**Searching among crystals of space group Cm that contain oxygen for a given band gap**

The goal is a crystal with a band gap of 1.06 eV, within 0.20 eV, from among 13 crystals of space group Cm that contain oxygen. Each candidate is computed separately using LDA in Quantum ESPRESSO 7.5. Relaxation of the structures was done separately, with r2SCAN, before the present calculations. The table gives the known mean atomic mass for every candidate.

```json
[
  {"candidate": "HfTi3O8", "mean atomic mass (u)": 37.5},
  {"candidate": "Hf2Si2SO7", "mean atomic mass (u)": 46.4},
  {"candidate": "ScAl2InO6", "mean atomic mass (u)": 31.0},
  {"candidate": "Sc3InO6", "mean atomic mass (u)": 34.6},
  {"candidate": "ScAl3O6", "mean atomic mass (u)": 22.2},
  {"candidate": "Zr2Si2SO7", "mean atomic mass (u)": 31.9},
  {"candidate": "ZrHfNb2O8", "mean atomic mass (u)": 48.6},
  {"candidate": "HfTi2VO8", "mean atomic mass (u)": 37.8},
  {"candidate": "ZrSi2Ge4SnO16", "mean atomic mass (u)": 33.9},
  {"candidate": "BaCaZrNbO6", "mean atomic mass (u)": 45.8},
  {"candidate": "Hf5SN5O", "mean atomic mass (u)": 84.2},
  {"candidate": "Si2GeO6", "mean atomic mass (u)": 25.0},
  {"candidate": "ScGaIn2O6", "mean atomic mass (u)": 44.0}
]
```

Previous results for crystals of space group Cm that contain oxygen relate the two properties. Those with a higher mean atomic mass mostly have a smaller band gap, and this directs the choice. ScGaIn2O6 is calculated first and gives a band gap of 1.89 eV. To bring the value down, a candidate with a higher mean atomic mass is taken: ZrHfNb2O8, at 48.6 u. The result is 0.00 eV. A linear estimate places the target at a mean atomic mass of about 46.0 u. Among those not yet calculated, BaCaZrNbO6 comes closest with 45.8 u. It yields 0.00 eV. The search ends without a match. From the results so far and the rule guiding the search, the wanted crystal should have a mean atomic mass between 44.0 u and 45.8 u. None of the untried candidates falls in that interval. The closest result was that of ScGaIn2O6, at 1.89 eV.